Minimum direct gap of FeSbO2F2 (C2/c) as a function of pressure

This part of the data set records a search for the pressure that brings the minimum direct gap of FeSbO2F2 (C2/c) to 0.163 eV, to within 0.010 eV, using calculations with LDA in GPAW 26.7.0 with local orbitals. The geometries come from an earlier relaxation with r2SCAN and were kept as they were for the present calculations. The settings available for runs are 0, 2, 4 and 6 GPa, and each run uses exactly one of them.

The initial run is made at 0 GPa and gives 0.365 eV.

The search began at one end of the settings, where the result turned out too high. Only one direction was left open after that, and the following run, at 2 GPa, gave 0.290 eV.

From a straight line through the previous two points, the target should lie at about 5.4 GPa. The run at 6 GPa, the closest setting available, returns 0.165 eV.

The result falls within the tolerance around the target 0.163 eV, which ended the search after three runs.

The runs described above are summarised in the table that follows, listed in the order in which they were run.

| pressure (GPa) | minimum direct gap (eV) |
|---|---|
| 0 | 0.365 |
| 2 | 0.290 |
| 6 | 0.165 |